We searched for the strain along [100] under uniaxial stress that brought the band gap of Al2GaIn3N6 (Cm) to 1.819 eV, to within 0.006 eV, using HSE06@PBE calculations in GPAW. The calculations started from structures that had already been relaxed with PBEsol. Only a fixed set of settings was available for the simulations: -3, -2, -1 and 0 %.

The search began at 0 %, which gave 1.854 eV. An extreme setting opened the search and produced a value above the target. The next step therefore went the only way left, to -1 %, where the result was 1.823 eV. This matched 1.819 eV closely enough, and the search was complete.